Reaching a target lattice parameter c in Ti4Al2CN (P-3m1) by varying the pressure

Which pressure gives Ti4Al2CN (P-3m1) a lattice parameter c of 13.373 Å, within 0.010 Å? We find out by calculation with PET-OMat-S in UPET 0.3.1. Runs are available only at 0, 2.5, 5, 7.5 and 10 GPa.

The starting point is 0 GPa. There the value is 13.645 Å. At this point the value is too high. A known fact helps here: pressure usually shortens the lattice parameters. It points the search toward 5 GPa. The value for 5 GPa is 13.501 Å. A straight line through the last two runs reaches the target at about 9.4 GPa. The nearest available setting is 10 GPa. It gives 13.378 Å. That result is close enough to the target of 13.373 Å. The search stops here.